The question was which of these 8 crystals that contain phosphorus has a bulk modulus of 62 GPa, give or take 4 GPa. I ran the candidates one by one with PET-MAD-S 1.6 in UPET 0.3.1. The table lists the volume per atom of every candidate. These values come from earlier calculations.

```
candidate   structure  volume per atom (Å³)
Ta3Nb3AsP5         Cm                 16.11
CsKCa2P2         Pmmm                 35.91
GaBP2              Cm                 15.47
Cd3AsP           Cmme                 24.75
GaIn5BiP5        Pmm2                 26.50
Nb8AsP7            C2                 16.19
Cu2PBr            R3m                 19.52
V2GaP        P6_3/mmc                 14.57
```

The choice follows a trend seen for crystals that contain phosphorus: where the volume per atom is larger, the bulk modulus is mostly lower. I started with Cd3AsP, which gave 57 GPa. The value was too low, so the next candidate needed a smaller volume per atom. Cu2PBr has 19.52 Å³. Its result was 59 GPa. This one fits, so I stopped here.